To find the share of P replaced by N that brings the lattice parameter a of AlGa4P5 (Imm2) to 3.3478 Å (within 0.0300 Å), I ran a series of PBEsol calculations with VASP. You can't pick an arbitrary value here. Runs are possible only at 0, 20, 60, 80 and 100 %.

At 80 % the result is 3.2963 Å.

Too low, but a single run doesn't show the trend. A second run at 20 % gives 3.7207 Å.

Between 20 % and 80 % the value crosses the target, so 60 % is next. It comes out at 3.4383 Å.

No setting hits the target. The neighbouring settings 60 % and 80 % give results on either side of 3.3478 Å, but neither is within the tolerance. The closer one is 80 %, with 3.2963 Å. A straight line between the two results reaches 3.3478 Å at about 73 %.